We asked at which biaxial strain in the (0001) plane the minimum direct gap of Al2GaAs2P (P3m1) reaches 1.4 eV, to within 0.1 eV, and answered this with HSE06@PBE calculations in GPAW. Before these calculations, the structures were relaxed with a different method, PBE. Only the settings 0, +0.75, +1.5 and +2.25 % are accessible in these calculations.

We started at 0 %, which gives 1.9 eV.

Because the first run was made at an extreme setting and its value came out too high, the search can move in one direction only. With +0.75 %, the result is 1.7 eV.

This moved toward the target but fell short of it. Going further, to +2.25 %, gives 1.4 eV.

That result lies within the tolerance, so the search stops after three runs.